The aim is to find the strain along [001] under uniaxial stress that gives Al4SbAsP2 (Pmm2) a volume per atom of 22.146 Å³, within 0.020 Å³. This is worked out with a series of calculations using GFN1-xTB in tblite. Only -1.5, 0, +1.5 and +3 % are available as settings for the runs.

We start at 0 % and get 22.194 Å³. The value so far is too high. Since stretching a crystal usually gives it more volume, the next setting to try is -1.5 %, which gives 22.105 Å³. The target of 22.146 Å³ turns out to lie in a gap between two neighbouring settings, -1.5 % and 0 %. Neither result is within the tolerance, so no setting qualifies. The closer one is -1.5 %, with 22.105 Å³, and a straight-line estimate between them places the target at about -0.8 %.